The question here is which biaxial strain in the (010) plane brings the mean nearest-neighbour distance of AlIn3N4 (Cm) to 2.010 Å, within 0.001 Å. We answer it with r2SCAN calculations in VASP 6.6.1. Only -2.25, -1.5, -0.75 and 0 % are available as settings for the runs.

A first calculation at 0 % yields 2.021 Å. The value so far is too high. Since stretching a crystal usually moves its atoms apart, the next setting to try is −0.75 %, which gives 2.015 Å.

A linear estimate from the last two runs points to about −1.38 %. The nearest setting we can use is −1.5 %, and it gives 2.010 Å. That is close enough, and the search ends.